# Locating the strain along [100] under uniaxial stress that yields a desired volume per atom for ScAl3Ga4N8 (Pm)

Using UPET with PET-OMat-S, we search for the strain along [100] under uniaxial stress that brings the volume per atom of ScAl3Ga4N8 (Pm) to 11.560 Å³ within 0.009 Å³. Calculations are available only at -3, -2, -1 and 0 %.

The search begins at 0 %, with a result of 11.679 Å³. The value obtained so far is too high. It is known that stretching a crystal usually gives it more volume, so the search moves to −2 % and obtains 11.562 Å³. The search is complete after two runs, since this value matches the target within the tolerance.